This search looks for the biaxial strain in the (100) plane at which Ba4As2O (I4/mmm) reaches a mean nearest-neighbour distance of 2.873 Å, within 0.003 Å. I ran the calculations with PBEsol+D3 in SIESTA. Only the settings 0, +0.8, +1.6 and +2.4 % are open to me for calculations.

At 0 %, the first result was 2.867 Å. The value so far is too low. Since stretching a crystal usually moves its atoms apart, I moved to +1.6 %, which gave 2.896 Å. Since 0 % and +1.6 % bracket the target, I tried +0.8 %, between them, and got 2.882 Å. I found no setting that gives 2.873 Å within the tolerance. The settings 0 % and +0.8 % are adjacent, and their results lie on either side of the target without reaching it. Of the two, 0 % comes closest with 2.867 Å. Interpolating linearly, the target would be reached at about +0.32 %.